### Locating a target mean nearest-neighbour distance for NbW (Cmmm) by varying the thickness of a film with (100) faces

To find the thickness of a film with (100) faces that brings the mean nearest-neighbour distance of NbW (Cmmm) to 2.7199 Å within 0.0020 Å, a series of PBE calculations was run in Quantum ESPRESSO. Calculations are, however, available only at 6.5, 8.1, 9.7 and 11.3 Å, so the answer must be drawn from these settings alone.

The calculation at 11.3 Å returns 2.7241 Å. At the extreme setting tried first, the value came out too high. This leaves only the settings on one side of it, and of these 9.7 Å is the next to be tried, yielding 2.7192 Å. With the target met to within the tolerance, nothing further is required.